The task is to find the biaxial strain in its plane at which Sn3Se5S (single layer) has a mean nearest-neighbour distance of 2.6436 Å, to within 0.0020 Å, using calculations with PET-OMAD-S in UPET 0.3.1. Keep in mind that runs are available only at -1, 0, +1 and +2 %, so the answer has to be one of these values.

Our first run is at 0 %, and it comes out at 2.6538 Å. Our current result is too high, and we know that stretching a crystal usually moves its atoms apart. This tells us which side of the range to search, and the next run, with −1 %, gives 2.6439 Å. The result is within the accepted tolerance, so we can stop.